# Which of the films that contain cadmium has the wanted electron affinity

Task: among 11 films that contain cadmium, find one with an electron affinity of 3.91 eV, within 0.05 eV. Each candidate is calculated in turn with r2SCAN in the unnamed code. The table below gives the band gap for each candidate. The values come from earlier calculations.

| candidate | crystal structure | film | band gap (eV) |
|---|---|---|---|
| CsCd4As3(11-20) | R-3m | 9.0 Å | 0.60 |
| SrCdSnH2(11-20) | P3m1 | 11.9 Å | 0.53 |
| CdSe(110) | zinc blende | 6.6 Å | 1.87 |
| Cd2TeSe(11-20) | P3m1 | 9.1 Å | 1.93 |
| Cd4PbS5(010) | C2/m | 5.8 Å | 0.22 |
| Zn2Cd3Se2S3(11-20) | R3m | 4.0 Å | 2.62 |
| ZnCdSeS(11-20) | R3m | 6.0 Å | 2.24 |
| ZnCd2Hg3Te3S3(010) | Cm | 19.5 Å | 0.45 |
| Zn4CdTe4Se(100) | Imm2 | 6.4 Å | 2.05 |
| GaCdSbSe(11-20) | R3m | 19.4 Å | 1.05 |
| MgZn2Cd2Te5(11-20) | R3m | 8.9 Å | 2.19 |

Among films that contain cadmium, earlier results link band gap and electron affinity. A larger band gap mostly means a smaller electron affinity. We pick candidates on that basis. Cd4PbS5(010) is calculated first. Its electron affinity is 4.67 eV. Too high. Next is CdSe(110), whose band gap is larger (1.87 eV). The result is 4.00 eV. A straight line through the last two results puts the target at a band gap of about 2.09 eV. Of those left, Zn4CdTe4Se(100) comes nearest, with 2.05 eV. It gives 3.51 eV. A linear estimate from the last two results gives a band gap of about 1.90 eV. The closest remaining candidate is Cd2TeSe(11-20) (1.93 eV). Its result is 3.92 eV. So this is the crystal we wanted. It meets 3.91 eV.